The aim is to find the biaxial strain in the (11-20) plane at which Mg2Zn3CdO6 (P3m1) has a strain normal to the plane of −1.67 %, within 0.20 %. The runs were made with PBEsol in the unnamed plane-wave code. Only the settings -2.4, -1.2, +1.2 and +2.4 % are available for runs.

The result of the first run, at −1.2 %, is 1.04 %. It is known that a crystal that is stretched in a plane usually gets thinner across it. As the value obtained so far is too high, the search moves to +2.4 %, and the result there is −1.80 %. The result lies within the tolerance, and the search stops here. Interpolated between the runs, the setting that gives exactly −1.67 % is close to +2.24 %.